Among 10 crystals of space group P3m1, you look for a transverse speed of sound of 1.746 km/s, with a tolerance of 0.090 km/s. The calculations run one by one in the unnamed plane-wave code with r2SCAN+rVV10.

The table gives the mean atomic mass, already known, for every candidate.

| candidate | mean atomic mass (u) |
|---|---|
| YGaInN3 | 52.6 |
| Pb3TeSeS | 143.4 |
| In2AsP | 83.9 |
| YAlInN3 | 45.5 |
| Sn3TeSeS | 99.1 |
| In3As2P | 87.5 |
| CdSn2Se2S | 90.0 |
| YScInN3 | 48.5 |
| ZnHgSeS | 94.3 |
| Al3As2P | 43.6 |

For crystals of space group P3m1, previous calculations show that mean atomic mass and transverse speed of sound mostly move in opposite directions. A higher mean atomic mass thus points to a lower transverse speed of sound, and we choose accordingly.

In2AsP comes first, with a transverse speed of sound of 2.424 km/s.

That is too high, so the next candidate has a higher mean atomic mass: ZnHgSeS, with 94.3 u. It gives 1.728 km/s.

That matches the target of 1.746 km/s, and the search ends after two runs.